Finding the biaxial strain in the (0001) plane that gives InAlN2 (P3m1) a wanted density

I ask at which biaxial strain in the (0001) plane the density of InAlN2 (P3m1) reaches 5.40 g/cm³, within 0.02 g/cm³, and answer it with LDA calculations in CP2K. Only the settings -2, -1, 0, +1 and +2 % are open to calculation.

At 0 % the result is 5.57 g/cm³.

So far the result is too high. It is known that stretching a crystal usually lowers its density. This points me to +1 %, and that run gives 5.49 g/cm³.

The linear estimate through the last two points is +2.1 %. Taking the nearest available setting, +2 %, I obtain 5.41 g/cm³.

The result falls inside the tolerance, and I stop the search at this point.

Below, in order of execution, are all the runs covered in this entry.

| strain (%) | density (g/cm³) |
|---|---|
| 0 | 5.57 |
| 1 | 5.49 |
| 2 | 5.41 |